### Crystals that contain cadmium screened by band gap

Out of 8 crystals that contain cadmium, one with a band gap of 4.818 eV is sought, within 0.100 eV. Each candidate is calculated in turn with HSE06@PBE in GPAW 26.7.0. The structures come from an earlier relaxation with PBE.

The table below gives the mean atomic mass of each candidate, known in advance.

```json
[
  {"candidate": "Cs6ZnCdBr10", "structure": "I-42m", "mean atomic mass (u)": 98.6},
  {"candidate": "Zn3CdTe2S2", "structure": "P-4m2", "mean atomic mass (u)": 78.5},
  {"candidate": "Zn2CdHgS4", "structure": "P-42m", "mean atomic mass (u)": 71.5},
  {"candidate": "Zn2Cd2Te2SeS", "structure": "Pmm2", "mean atomic mass (u)": 90.2},
  {"candidate": "Sr3CdF8", "structure": "Pm-3m", "mean atomic mass (u)": 43.9},
  {"candidate": "Sr3Nb2CdO9", "structure": "P-3m1", "mean atomic mass (u)": 47.0},
  {"candidate": "MgCd3S4", "structure": "Amm2", "mean atomic mass (u)": 61.2},
  {"candidate": "Cd2ClOF", "structure": "Cmme", "mean atomic mass (u)": 59.1}
]
```

Among crystals that contain cadmium, a higher mean atomic mass mostly goes with a smaller band gap, according to earlier results. The search uses this as a guide.

The search starts with Zn2CdHgS4, which gives 1.880 eV. The value lies below the target, so the next candidate needs a lower mean atomic mass. Sr3Nb2CdO9, with 47.0 u, gives 4.800 eV. This is the crystal the search was aiming for.